Target mean nearest-neighbour distance for CoWP (Pnma): search over pressure

We search for the pressure that brings the mean nearest-neighbour distance of CoWP (Pnma) to 2.2381 Å, allowing 0.0009 Å, using PET-MAD-S 1.6 in UPET. The setting can take the values 0, 3, 6 and 12 GPa, and runs at intermediate settings are not possible.

Starting from 3 GPa, the calculation returns 2.2336 Å.

So far the result is too low. It is known that pressure usually brings the atoms closer together. This points to 0 GPa as the next setting, which yields 2.2387 Å.

This is within the tolerance, so the search stops here.

Exactly 2.2381 Å would occur at about 0.35 GPa, interpolated between the runs.